**Selecting from crystals of space group R32 by elastic constant C11**

Using UPET 0.3.1 with PET-OMAD-S, we screen 12 crystals of space group R32 one by one for an elastic constant C11 of 213.49 GPa within 10.00 GPa. Each candidate's volume per atom, taken from earlier calculations, is listed in the table.

| candidate | volume per atom (Å³) |
|---|---|
| Ta3Nb3Al2 | 17.059 |
| Nb3Al2W3 | 16.051 |
| TaW2N3 | 10.289 |
| GaInS3 | 19.957 |
| Ru11Mo | 13.463 |
| Ta3Nb3Pb2 | 18.688 |
| Ni3S2 | 12.827 |
| Ni3Se2 | 14.492 |
| Ta3Nb3Ge2 | 16.691 |
| VW2N3 | 9.552 |
| TaV2N3 | 9.204 |
| TaNb2N3 | 10.660 |

Earlier results show that crystals of space group R32 with a larger volume per atom mostly have a lower elastic constant C11. The selection follows this trend.

We start with TaW2N3, whose elastic constant C11 comes out as 555.63 GPa. The value is too high. Ta3Nb3Al2, with a larger volume per atom (17.059 Å³), gives 225.13 GPa. Too high. A larger volume per atom is needed, so Ta3Nb3Pb2 (volume per atom 18.688 Å³) is calculated, giving 210.64 GPa. This crystal fulfils the requirement, and the search is complete after three runs.